At which strain along [11-20] under uniaxial stress does the phonon-limited electron mobility at 300 K along the stress of AlB2N3 (P3m1) reach 287.68 cm²/(V s), within 2.00 cm²/(V s)? Calculations with r2SCAN in VASP 6.6.1 are used to find it. The mobility also draws on other calculations: HSE06 bands from VASP, and GGA electron–phonon couplings from Quantum ESPRESSO. Calculations are limited to -0.5, 0, +0.5 and +1 %.

The search begins at 0 %, which gives 293.93 cm²/(V s). Too high. To find the direction, a second run follows at +1 %, giving 319.99 cm²/(V s). The direction was wrong. Going to the other side, at −0.5 %, gives 286.58 cm²/(V s). This is within the tolerance, and the search ends after three runs. An interpolation between the runs gives about −0.425 % for exactly 287.68 cm²/(V s).